The aim here is to find the pressure at which the Debye temperature of PtS (P4_2/mmc) equals 202 K to within 1 K. The calculations use PBEsol as implemented in VASP. Calculations are available only at 0, 2.5, 5, 7.5 and 10 GPa.

The search starts at 0 GPa, where the result is 231 K.

A value that is too high at the extreme setting of the range leaves only one direction open. The search continued with 5 GPa and obtained 218 K.

A straight line through the previous two results crosses the target at about 11.2 GPa. Taking the nearest available setting, 10 GPa, yields 202 K.

This lies within the tolerance, and the search ends after three runs.